## The band gap of crystals of space group Cm that contain sulfur and a search for a set value

We search 11 crystals of space group Cm that contain sulfur for a band gap of 2.7 eV, allowing 0.1 eV. One candidate at a time is calculated with LAK in VASP. The crystal structures had been relaxed with r2SCAN before these calculations.

The mean atomic mass of each candidate is already known and is listed below.

| candidate | mean atomic mass (u) |
|---|---|
| Cd5PbSe3S3 | 92 |
| Cd3Te2S | 104 |
| Zn2CdHgS4 | 72 |
| Mg5PbSe3S3 | 55 |
| BiSbTe2S | 124 |
| MgCd4HgSe4S2 | 88 |
| Zn5PbSe3S3 | 72 |
| Sn2Pb3Se3S2 | 116 |
| Hg5PbSe3S3 | 129 |
| GeBi2Te2S2 | 116 |
| MgCd4HgSeS5 | 76 |

Guide for the search: in earlier results for crystals of space group Cm that contain sulfur, a higher mean atomic mass mostly came with a smaller band gap.

The first candidate is Hg5PbSe3S3, with a band gap of 0.3 eV. Too low, so we move to a lower mean atomic mass. For Mg5PbSe3S3, with 55 u, the result is 2.7 eV. This is the crystal sought. It was found after two runs.